From a set of 11 crystals of space group R3m, a crystal with a Young's modulus of 146 GPa, allowing a deviation of 7 GPa, is to be found. Each candidate is calculated individually in VASP 6.6.1 at the PBE level.

The volume per atom of each candidate, known from earlier calculations, is listed below.

```
candidate     volume per atom (Å³)
Mg2Cd2Te3Se                 33.579
VCu3SeS3                    20.631
Al2CS                       15.710
SiPbC2                      14.371
InAlSb2                     33.218
ZnCd3TeSe3                  29.667
Ta3C2                       12.942
NbCu3SeS3                   21.792
Si3Sn                       23.975
TaCu3SeS3                   21.947
Zn3Cd2Te3Se2                29.635
```

Candidates are selected using a trend found in earlier results for crystals of space group R3m: those with a larger volume per atom mostly have a lower Young's modulus.

The search starts with ZnCd3TeSe3, which gives 44 GPa. This result is below the target, so a crystal with a smaller volume per atom is taken next: TaCu3SeS3, whose volume per atom is 21.947 Å³. It gives 59 GPa. A smaller volume per atom is sought in the next candidate because the last result lies below the target. This leads to Al2CS, with 15.710 Å³, which gives 144 GPa. The search is complete after three runs: Al2CS gives 144 GPa, which meets the target of 146 GPa.